**Tuning the lattice parameter a of TiCr2 (cubic Laves) by share of Ti replaced by V**

This search determines the share of Ti replaced by V that brings the lattice parameter a of TiCr2 (cubic Laves) to 6.773 Å, within 0.009 Å. Calculations use MACE-MPA-0 and are performed in MACE 0.3.16. Runs are available only at the following settings: 0, 37.5, 62.5, 75 and 100 %.

Run 1, at 100 %: 6.704 Å.

First run: boundary setting, value too low. Consequently only one direction is open. The next run, with 62.5 %, returns 6.775 Å.

The tolerance is met. No further runs are made.